The thickness of a film with (100) faces at which BeCdSn2P4 (I-4) attains a prescribed electron affinity

At which thickness of a film with (100) faces does the electron affinity of BeCdSn2P4 (I-4) come to 4.664 eV, within a tolerance of 0.050 eV? Calculations with r2SCAN, carried out in VASP, are used to answer this. Runs were possible at 5.7, 8.5, 11.3 and 14.2 Å only, and the discussion below is confined to these settings.

A first run is made at 8.5 Å, yielding 3.901 eV. Because the value is too low and one run does not show which way to move, a second setting, 14.2 Å, is tried. The result there is 4.697 eV. The deviation from the target is within the tolerance. The search is accordingly complete after two runs.